## A worked example: the minimum direct gap of Ba3Ti2PbO9 (Amm2) as a function of the pressure

In this example, the question is at which pressure the minimum direct gap of Ba3Ti2PbO9 (Amm2) reaches 1.85 eV, within 0.02 eV. To answer it, we run calculations with PBE in CP2K. Keep in mind that runs can only be done at the following settings: 0, 4, 8 and 16 GPa.

At 16 GPa, the first run comes out at 2.51 eV. Because we started at an extreme setting and the result was too high, there is only one direction left to go. Next comes 8 GPa, which gives 2.12 eV. A straight line through the last two runs reaches the target at about 2.5 GPa. The nearest available setting is 4 GPa, which gives 1.90 eV. The last step went the right way but not far enough, so we go further, to 0 GPa. This gives 1.78 eV. Since 0 GPa and 4 GPa are neighbouring settings and their results lie on opposite sides of 1.85 eV, there is nothing in between to try, and neither result is within the tolerance. The best we can report is 4 GPa, with 1.90 eV. Linear interpolation between the two gives about 2.3 GPa as the point where the target would be reached.

To keep track of what we did, the next table gathers each run in the order it was made.

| pressure (GPa) | minimum direct gap (eV) |
|---|---|
| 16 | 2.51 |
| 8 | 2.12 |
| 4 | 1.90 |
| 0 | 1.78 |